### Candidates among crystals that contain silicon with a prescribed formation energy

Among 11 crystals that contain silicon, a crystal with a formation energy of 0.209 eV/atom, within 0.030 eV/atom, is sought. Calculations with LDA in GPAW 26.7.0 are carried out for one candidate after another.

The volume per atom of each candidate, known from earlier calculations, is listed in the following table.

```
candidate   structure  volume per atom (Å³)
CdSiSb2          P3m1                 29.13
CoNi3Si8       P4/mmm                 12.58
SiSnAs2          P3m1                 24.78
LiCu2Si       Heusler                 11.18
Si3Sn2Pb3        P3m1                 29.74
Si4GeSn5         Imm2                 26.39
Pt4Si3Ge           Pm                 14.97
HfPtSi           Pnma                 15.48
Ti3VSi2Ge2       Pmmm                 14.11
SiGe            P-3m1                 20.91
Ti4Si3Ge           R3                 14.72
```

The choice was guided by earlier results for crystals that contain silicon, in which the formation energy is mostly higher where the volume per atom is larger.

The calculation for the first candidate, LiCu2Si, yields −0.262 eV/atom. With the result too low, SiGe is taken next, as its volume per atom of 20.91 Å³ is larger. It gives 0.027 eV/atom. The straight line through the two latest results indicates a volume per atom of about 27.04 Å³. Among those left, Si4GeSn5, at 26.39 Å³, is nearest. It yields 0.108 eV/atom. The last value lies below the target. Moving to a larger volume per atom, CdSiSb2 (29.13 Å³) is calculated, and 0.208 eV/atom is obtained. The target of 0.209 eV/atom is matched within the tolerance by this crystal, and the search was closed after four runs.